**Matching a required surface energy among films with (11-20) faces**

Which of 11 films with (11-20) faces has a surface energy of 1.2 J/m², within 0.1 J/m²? The surface energy is calculated with MACE-MPA-0 in MACE 0.3.16 for one candidate at a time.

Previous calculations provide the mean nearest-neighbour distance for all candidates.

```
candidate        crystal structure    film  mean nearest-neighbour distance (Å)
Ca4Sb2Se(11-20)              P-6m2   7.4 Å                                2.948
GaAlAs2(11-20)                 R3m  12.2 Å                                2.460
GaInN2(11-20)                 P3m1  10.1 Å                                1.980
Cd4HgS5(11-20)                 R3m   8.3 Å                                2.522
CoPdSeO(11-20)                 R3m   4.8 Å                                2.065
ZnS(11-20)                  P6_3mc   5.8 Å                                2.302
Al2CS(11-20)                   R3m   8.5 Å                                1.966
ZnSiN2(11-20)                 P3m1   4.6 Å                                1.761
SnPbTeS(11-20)                 R3m   6.6 Å                                2.775
ScZnInO4(11-20)                R3m   5.2 Å                                1.996
Al2AsP(11-20)                  R3m   5.9 Å                                2.353
```

Since earlier results for films with (11-20) faces mostly pair a larger mean nearest-neighbour distance with a lower surface energy, the candidates are chosen accordingly.

1. The first candidate is ZnS(11-20), whose surface energy comes out as 0.4 J/m².
2. Too low a result calls for a smaller mean nearest-neighbour distance. The choice falls on ZnSiN2(11-20), whose mean nearest-neighbour distance is 1.761 Å, and it gives 1.2 J/m².

This crystal meets the target, and the search ends after two runs.